Matching a prescribed density within a set of crystals that contain oxygen

Which of 15 crystals that contain oxygen has a density of 6.24 g/cm³, within 0.20 g/cm³? I calculate the density candidate by candidate with PET-MAD-S 1.6+D3(BJ) in UPET 0.3.1. Known beforehand is the mean atomic mass of each candidate, as listed here:

| candidate | mean atomic mass (u) |
|---|---|
| Bi2S2O (P4/nmm) | 99.62 |
| SnO2 (P4_2/nmc) | 50.24 |
| SiO2 (P1) | 20.03 |
| Ge2H2O3 (R-3) | 27.90 |
| SnO2 (C222_1) | 50.24 |
| HfSnO4 (P-42_1m) | 60.20 |
| ZnSnO2 (Pmm2) | 54.02 |
| Hf2SnO6 (P-3m1) | 63.52 |
| LiTaO3 (R-3) | 47.18 |
| CaO (rock salt) | 28.04 |
| Si3SnO8 (Cmmm) | 27.58 |
| NbNO (I4_1md) | 40.97 |
| SrV2O6 (Fm-3m) | 31.72 |
| GaInO3 (R32) | 46.51 |
| Ba2TiSnO6 (Pmm2) | 53.72 |

I guide the choice by a trend seen in earlier results for crystals that contain oxygen: those with a higher mean atomic mass mostly have a higher density.

Run 1: CaO, with a density of 3.42 g/cm³.

The last value is too low. I continue with ZnSnO2, whose mean atomic mass of 54.02 u is higher, and get 5.51 g/cm³.

From a straight line through the previous two points, I expect the target at a mean atomic mass of roughly 63.09 u. I calculate Hf2SnO6 (63.52 u), the nearest one left, and obtain 9.84 g/cm³.

The last value is too high. I continue with HfSnO4, whose mean atomic mass of 60.20 u is lower, and get 8.17 g/cm³.

I stopped the search after four runs. The results and the search rule point to a mean atomic mass between 54.02 u and 60.20 u for a crystal with a value near 6.24 g/cm³, yet no candidate I have not yet computed lies in this interval. Of the crystals computed, ZnSnO2 came closest, with 5.51 g/cm³.